The task is to find the biaxial strain in the (110) plane at which SiGe (zinc blende) has a minimum direct gap of 1.20 eV, within 0.06 eV. For this, calculations are made with PBE in VASP 6.6.1. It should be kept in mind that runs are possible at -1.2, 0, +1.2 and +2.4 % and at no other settings.

The search is started at 0 %, where 1.37 eV is obtained. Here the result lies too high. To find out which way to go, a second run is needed, and it is made at +2.4 %. A value of 0.76 eV is obtained. By a linear estimate through the last two points, about +0.7 % would be needed. The run is therefore made at +1.2 %, the nearest available setting, and gives 1.07 eV. No available setting gives a result within the tolerance. The target, 1.20 eV, falls between the results of 0 % and +1.2 %, which are adjacent settings. Of these, +1.2 % comes closest, with 1.07 eV. If a straight line is drawn between the two results, it meets the target at roughly +0.7 %.